**Finding the share of Te replaced by Se at which CdTe (zinc blende) reaches a target mean nearest-neighbour distance**

For CdTe (zinc blende), where does the mean nearest-neighbour distance hit 2.7163 Å, to within 0.0090 Å, as we vary the share of Te replaced by Se? We find out with PBE in VASP. Now, runs can be done at 0, 25, 50, 75 and 100 %, but not at any other setting.

First we try 25 %. That gives 2.7739 Å. That is too high, and from a single run we can't tell which way to move, so the second run goes at 0 %. It gives 2.8662 Å. Following a straight line through the last two results lands us near 41 %. Running at the closest setting, 50 %, we get 2.7463 Å. We're heading in the right direction, just not far enough yet. Going on to 75 % gives 2.7170 Å. So we have hit the target of 2.7163 Å within the tolerance, and it took four runs in total.